Problem: find the pressure for which the calculated volume per atom of Sr2SnPbO6 (P4/mmm) lies within 0.030 Å³ of 14.139 Å³. Method: PBE, in the unnamed plane-wave code. Only the following settings are available for runs: 0, 2, 4 and 6 GPa.

The run at 0 GPa comes first and gives 14.789 Å³. The value so far is too high. Since pressure lowers the volume per atom, the next setting should be 4 GPa. The run at 4 GPa gives 14.345 Å³. Drawing a straight line through the last two results, we expect the target near 5.9 GPa. We run at 6 GPa, the closest setting available, and obtain 14.151 Å³. That is within the tolerance, and the search is complete.